Finding a chosen minimum direct gap among crystals that contain arsenic

Goal: among 9 crystals that contain arsenic, find one with a minimum direct gap of 0.340 eV (tolerance 0.050 eV). Each candidate is calculated separately in Quantum ESPRESSO at the PBE+D2 level. The crystal structures were relaxed beforehand with PBE.

The mean atomic mass, already known, is listed for each candidate:

| candidate | mean atomic mass (u) |
|---|---|
| Zn2As3I (C2/c) | 80 |
| Al2AsP (P3m1) | 40 |
| Al4Sb3As (Amm2) | 69 |
| GaCuAsCl (I2_12_12_1) | 61 |
| Al3SbAsP (P3m1) | 51 |
| Al4AsP3 (Amm2) | 34 |
| CdSiAs2 (I-42d) | 73 |
| Al2Ga3Sb2As3 (I-4m2) | 73 |
| Ga2AsP (R3m) | 61 |

Guide for the choice: in earlier results for crystals that contain arsenic, a higher mean atomic mass mostly comes with a smaller minimum direct gap.

Beginning with Ga2AsP gives 0.721 eV. The result is above target. Next comes CdSiAs2, whose mean atomic mass is higher at 73 u, and it gives 0.370 eV. This crystal fits the target, and the search ends after two runs.